Worked example: which shear strain between [001] and [110] yields the wanted maximum zone-centre phonon frequency without LO shift for Sn7C (P-43m)

Problem: at which shear strain between [001] and [110] does the maximum zone-centre phonon frequency without LO shift of Sn7C (P-43m) reach 442 cm⁻¹, within 1 cm⁻¹? We answer this with calculations using PBEsol in the unnamed code. The calculations are limited to the settings 0, +1.5, +3 and +4.5 %.

The first run is at 0 %. It gives 432 cm⁻¹. A first result below the target at the outermost setting leaves only one direction open. The search therefore turns to +3 % and finds 441 cm⁻¹. The result at +3 %, 441 cm⁻¹, is close enough to 442 cm⁻¹. We stop after two runs.